The strain along [0001] under uniaxial stress at which the band gap of GaInN2 (P3m1) reaches 0.242 eV, within 0.005 eV, is determined from calculations with PBEsol in VASP. Only the settings -1, -0.5, 0 and +0.5 % could be sampled in the runs.

A first run at 0 % gives 0.208 eV. As the value is too low and one run gives no indication of the direction to take, the calculation is repeated at +0.5 %, yielding 0.175 eV. The last two runs define a straight line that meets the target near −0.52 %. The closest setting that can be used is −0.5 %, which gives 0.239 eV. The result therefore agrees with the target of 0.242 eV within the tolerance, so no further runs were made. In total, three runs were required.